## Search among crystals of space group P6/mmm by elastic constant C11

Sought is the one among 14 crystals of space group P6/mmm whose elastic constant C11 equals 431.0 GPa within 20.0 GPa. Each candidate is calculated in turn with r2SCAN using the unnamed plane-wave code. Known values of mean nearest-neighbour distance, from earlier calculations, are collected in the table below for all candidates.

```
candidate,mean nearest-neighbour distance (Å)
NbB2,2.0081
LiPt5,2.7096
TaB2,1.9999
ZrBe5,2.2511
VB2,1.9121
ScNbB4,2.0172
CdRe3Ge2,2.6259
LaAg3B2,2.4794
ThLaAg4,2.9694
NaAu2,2.8006
TiNbB4,1.9826
LaH2F,2.3702
Mn3CdGe2,2.5534
LuB2,2.1179
```

In earlier results for crystals of space group P6/mmm, those with a larger mean nearest-neighbour distance were mostly the ones with a lower elastic constant C11. This is used to pick the next candidate. A first calculation, for TiNbB4, yields an elastic constant C11 of 657.8 GPa. This is too high, so a crystal with a larger mean nearest-neighbour distance comes next: LaH2F, whose mean nearest-neighbour distance is 2.3702 Å. It gives 107.7 GPa. The last two results, joined by a straight line, point to a mean nearest-neighbour distance of about 2.1424 Å. Taking LuB2 (2.1179 Å), the closest remaining, gives 442.3 GPa. The target of 431.0 GPa is met within the tolerance by this crystal, and no further candidates are needed.